Screening of crystals of three elements for a wanted band gap

Among 11 crystals of three elements, one with a band gap of 1.313 eV, within 0.200 eV, is sought. The band gap is calculated for one candidate after another with PBEsol in ABINIT.

The formation energy of each candidate is known from earlier calculations and is listed below.

| candidate | formation energy (eV/atom) |
|---|---|
| Zr3TiO8 (P-4m2) | −3.35 |
| TiTaS4 (Cmmm) | −1.13 |
| ZrSiO4 (F-43m) | −3.03 |
| HfAl2Ru3 (P-3m1) | −0.70 |
| Si4GeC5 (I-4) | −0.15 |
| Si3SnO8 (C2) | −2.46 |
| TiMo3N4 (P-6m2) | −0.92 |
| ZrHfO4 (I-4m2) | −3.54 |
| Ba3TeO2 (I4/mmm) | −1.91 |
| HfTaSi2 (Immm) | −0.42 |
| InBP2 (P3m1) | 0.15 |

Among crystals of three elements, a smaller band gap is mostly seen where the formation energy is higher, according to earlier results. This guides the selection.

As the first candidate, HfAl2Ru3 is calculated, and its band gap comes out as 0.000 eV.

Too low a value is obtained, so the search moves to a lower formation energy. For Ba3TeO2, with −1.91 eV/atom, the result is 1.291 eV.

The target value of 1.313 eV is reached with this crystal, after two runs in total.